The task is to find, among 8 films with (110) faces, one with an electron affinity of 4.29 eV, within 0.08 eV. Candidates are calculated one by one with PBE in GPAW 26.7.0. The mean nearest-neighbour distance of every candidate has been calculated before. These values appear in the table.

\begin{tabular}{lrrr}
\hline
candidate & crystal structure & film & mean nearest-neighbour distance (Å) \\
\hline
CdSe(110) & zinc blende & 8.8 Å & 2.6224 \\
AlAs(110) & zinc blende & 22.3 Å & 2.4729 \\
SrTe(110) & rock salt & 9.5 Å & 3.2458 \\
NaCl(110) & rock salt & 12.1 Å & 2.7649 \\
Cs2CaZnBr6(110) & Fm-3m & 11.8 Å & 2.8332 \\
TiSnS4(110) & Imma & 5.1 Å & 2.3665 \\
AlCuTe2(110) & I-42d & 8.6 Å & 2.5710 \\
NaLiSe(110) & – & 10 Å, Li at the surface & 2.7384 \\
\hline
\end{tabular}

The choice is guided by earlier results. For films with (110) faces, a larger mean nearest-neighbour distance mostly means a smaller electron affinity.

We start with NaLiSe(110), which gives 2.96 eV. Too low. Next comes TiSnS4(110), whose mean nearest-neighbour distance is smaller at 2.3665 Å. Its result is 5.18 eV. By a linear estimate, the target corresponds to a mean nearest-neighbour distance of about 2.5156 Å. Among those left, AlAs(110) (2.4729 Å) is closest. The calculation gives 4.32 eV. This crystal is the one we were looking for. The search ends after three runs.